## Target Debye temperature in crystals of space group P4/nmm that contain oxygen

This search looks for a Debye temperature of 318.2 K, within 8.0 K, among 10 crystals of space group P4/nmm that contain oxygen. Each candidate is calculated in turn, using MACE-MPA-0 in MACE. The table lists the mean nearest-neighbour distance of each candidate from earlier calculations.

| candidate | mean nearest-neighbour distance (Å) |
|---|---|
| NbPO5 | 1.609 |
| La4BiSbO4 | 2.626 |
| CeAsO | 2.364 |
| KCeTiO4 | 2.096 |
| LaTiAlPbO6 | 2.088 |
| WPO5 | 1.633 |
| NaLaSO | 2.558 |
| KLaZrO4 | 2.194 |
| LiNdSO | 2.379 |
| Zn3SiO5 | 1.812 |

The search relies on a rule for crystals of space group P4/nmm that contain oxygen. From earlier results, those with a larger mean nearest-neighbour distance mostly show a lower Debye temperature.

We start with Zn3SiO5. It gives 479.6 K. Above the target, so we move to a larger mean nearest-neighbour distance. LiNdSO has 2.379 Å and gives 383.0 K. The result is above the target. Next is La4BiSbO4, whose mean nearest-neighbour distance is larger, at 2.626 Å. It gives 245.7 K. A straight line through the last two results puts the target at a mean nearest-neighbour distance of about 2.496 Å. Among those left, NaLaSO comes nearest (2.558 Å). It gives 321.8 K. This crystal is the match. The search took four runs.